Here is how I found the biaxial strain in the (001) plane at which HfRh3 (Cu3Au type) has a density of 13.797 g/cm³, to within 0.020 g/cm³. All runs were done with r2SCAN in the unnamed code. The settings open to us are -3.6, -2.4, -1.2 and 0 %, and no other values can be run.

The first setting was 0 %, with a result of 13.478 g/cm³. The value so far was too low, and since stretching a crystal usually lowers its density, the next setting had to lie on the side that corrects this. I chose −1.2 %, which gave 13.641 g/cm³. A linear estimate from the last two runs gives roughly −2.3 %, and since −2.4 % is the nearest available setting, I ran that and obtained 13.806 g/cm³. Since this lies within the tolerance, the search was complete after three runs.